Locating the biaxial strain in the (001) plane at which TiO2 (I4_1/amd) reaches a set strain normal to the plane

For TiO2 (I4_1/amd), we look for the biaxial strain in the (001) plane at which the strain normal to the plane equals −1.4 % to within 0.3 %. Each run uses PBEsol in VASP. The setting can take the values -2, -1, +1 and +2 %, and runs at intermediate settings are not possible.

A first run at +2 % yields −2.8 %.

Setting +1 % is tried next and gives −1.5 %. The choice follows from the last result being too low, since a crystal that is stretched in a plane usually gets thinner across it.

The result is close enough to −1.4 %, and no further runs are needed.